Target: a volume per atom of 29.081 Å³, within 0.400 Å³, among 9 crystals that contain arsenic. Candidates are computed one by one using MACE-MPA-0 in MACE 0.3.16.

The mean atomic mass is already known for all candidates:

| candidate | mean atomic mass (u) |
|---|---|
| Al3InAsP3 (Amm2) | 45 |
| Al4GaAs2P3 (Cm) | 42 |
| Ga6Sb3As2P (P31m) | 80 |
| GaAlAs2 (P-3m1) | 62 |
| Rb4ZnAsP (R3m) | 73 |
| AlSbAsN (P3m1) | 59 |
| Al2InSb2As (I-4m2) | 81 |
| KMg4As2P (P4/mmm) | 40 |
| Ca2Mg4Bi3As (Cm) | 88 |

Earlier results for crystals that contain arsenic show that those with a higher mean atomic mass mostly have a larger volume per atom, which guides the choice. First up is AlSbAsN: 20.353 Å³. Too low. Next is Al2InSb2As, with the higher mean atomic mass of 81 u, giving 29.262 Å³. That matches 29.081 Å³ within tolerance, and this crystal is the one looked for, found after two runs.